**Screening of crystals that contain cobalt for a target minimum direct gap**

The question addressed is which of 8 crystals that contain cobalt has a minimum direct gap of 2.31 eV, within 0.04 eV. The minimum direct gap is calculated one candidate at a time with GLLB-SC in GPAW. Relaxation of the crystal structures was carried out earlier with PBEsol.

The mean atomic mass of each candidate is already known and is listed below.

<table>
<tr><th>candidate</th><th>structure</th><th>mean atomic mass (u)</th></tr>
<tr><td>NaCoO2</td><td>R-3m</td><td>28</td></tr>
<tr><td>LiCoSe2</td><td>R-3m</td><td>56</td></tr>
<tr><td>LiCoO2</td><td>R-3m</td><td>24</td></tr>
<tr><td>Li2TaCo3O8</td><td>R-3m</td><td>36</td></tr>
<tr><td>TiCoSb</td><td>half-Heusler</td><td>76</td></tr>
<tr><td>NbCoPb</td><td>half-Heusler</td><td>120</td></tr>
<tr><td>CoAgO2</td><td>P6_3/mmc</td><td>50</td></tr>
<tr><td>CoSbO4</td><td>Imma</td><td>41</td></tr>
</table>

For crystals that contain cobalt, it is known from earlier results that a higher mean atomic mass mostly goes with a smaller minimum direct gap. Candidates are chosen with this in mind.

1. A first calculation was made for NaCoO2, giving 2.59 eV.
2. Since the result was too high, CoSbO4 was chosen next for its higher mean atomic mass of 41 u. A value of 2.84 eV was obtained.
3. Contrary to the rule of thumb, CoSbO4 gave a value further from the target, which shows that the mean atomic mass does not decide the matter alone. The search was then continued. Since the result was too high, TiCoSb was chosen next for its higher mean atomic mass of 76 u. A value of 2.29 eV was obtained.

The result matches the target, 2.31 eV, and this crystal is accepted. The search is completed after three runs.